Problem: find the biaxial strain in the (001) plane for which the calculated volume per atom of Si2GeSn3N8 (Pm) lies within 0.030 Å³ of 14.023 Å³. Method: PBE, in VASP. Only the following settings are available for runs: -2, -1, 0, +1 and +2 %.

We begin at -2 % and obtain 13.659 Å³. Our current result is too low. We know that stretching a crystal usually gives it more volume, and this tells us to move to -1 %. There the value is 13.837 Å³. From a straight line through the last two points we estimate 0.0 %. The closest setting available is 0 %, giving 14.012 Å³. That is within the tolerance, and the search is complete.